The task is to find the biaxial strain in the (110) plane that gives KMgP (P4/nmm) a band gap of 1.72 eV, to within 0.01 eV. The runs use PBE in CP2K. Calculations are available only at the following settings: -4.5, -3, -1.5 and 0 %.

Starting at 0 %, the run gives 1.54 eV.

The opening run took the outermost setting and fell short of the target. This leaves a single direction open. Moving to −1.5 % gives 1.63 eV.

The linear estimate from the last two runs is about −3.0 %. We take −3 %, the nearest setting available, and obtain 1.72 eV.

The result is close enough to the target of 1.72 eV, and the search stops here.